The objective was an in-plane stress of −3.9 GPa (tolerance 0.4 GPa) for Ti (hcp), adjusted through the biaxial strain in the (0001) plane. Runs were done in the unnamed code with r2SCAN. No runs could be made outside the settings -1.6, -0.8, +0.8 and +1.6 %.

The starting point was +1.6 %. The result was 3.3 GPa. Because more stretching needs more tensile stress, and because the value so far was too high, the search continued with +0.8 %. This run gave 1.7 GPa. The last two runs, joined by a straight line, indicated about −2.00 %. At −1.6 %, the closest available, the result was −3.7 GPa. That value lay within the tolerance, and the search was closed.